Choice of biaxial strain in the (0001) plane for a target minimum direct gap of Si3N4 (P31c)

Runs with PBEsol in CP2K determine at which biaxial strain in the (0001) plane the minimum direct gap of Si3N4 (P31c) comes to 4.96 eV, within 0.03 eV. The calculations use structures relaxed with PBE. Results can be obtained for -1.5, -0.75, 0, +0.75 and +1.5 %, but not for intermediate or other settings.

A first run at +0.75 % gives 4.56 eV.

The result falls short of the target, but one run cannot show the direction. A second run, at 0 %, yields 4.72 eV.

The change went the right way but fell short, so the next run is at -1.5 %, giving 5.01 eV.

The target lies between the results at -1.5 % and 0 %, so -0.75 % is tried next. It gives 4.87 eV.

The target of 4.96 eV lies between the results for -1.5 % and -0.75 %, which are neighbouring settings, yet neither result is within tolerance. The search ends without a match. The nearest result, 5.01 eV, comes from -1.5 %. Linear interpolation places the target at about -1.23 %.

The runs, listed in the order in which they were made:

```
strain (%)  minimum direct gap (eV)
0.75                           4.56
0                              4.72
-1.5                           5.01
-0.75                          4.87
```